We ask at which biaxial strain in the (001) plane the volume per atom of AgF2 (Pbca) reaches 13.71 Å³, within 0.01 Å³, and answer this with r2SCAN+D3(BJ) calculations in VASP. Calculations are available only at the following settings: 0, +1, +2 and +3 %.

The first run, at 0 %, gives 13.62 Å³. The current value is too low, and the physics offers a clear guide here: stretching a crystal usually gives it more volume. Following this, the search turns to +2 %, where the value is 13.81 Å³. A linear estimate from the last two results places the target near +0.9 %. We therefore run at +1 %, the closest available setting, and obtain 13.71 Å³. That result is close enough to the target, so no further runs are needed. In total the search took three runs.

The following table summarizes each of the runs described above, in order of execution.

```json
[
  {"strain (%)": 0, "volume per atom (Å³)": 13.62},
  {"strain (%)": 2, "volume per atom (Å³)": 13.81},
  {"strain (%)": 1, "volume per atom (Å³)": 13.71}
]
```